We want to find the pressure at which CoRuMo4 (R-3m) has a mean nearest-neighbour distance of 2.448 Å, allowing a tolerance of 0.001 Å. The calculations use LDA in SIESTA 5.4.2. We were able to run the calculations at 0, 1.5, 3 and 6 GPa, and at no other settings.

A first calculation at 1.5 GPa gives a value of 2.453 Å. With the value too high, the choice of the next setting follows from the fact that pressure usually brings the atoms closer together. Accordingly, 3 GPa is tried next, and it yields 2.448 Å. This is within the tolerance of the target, so the search ends here.